For Si7Ge3C4 (R3m), the mean nearest-neighbour distance depends on the pressure. Runs with LDA in CP2K 2026.2 are used to find where it equals 2.0523 Å, within 0.0005 Å. Runs are possible at 0, 0.5, 1 and 1.5 GPa and at no other setting.

The first run, at 0.5 GPa, gives 2.0569 Å. The value so far is too high. It is known that pressure usually brings the atoms closer together. The next setting is therefore 1 GPa, on the side this points to. It gives 2.0526 Å. This lies within the tolerance. The search ends here.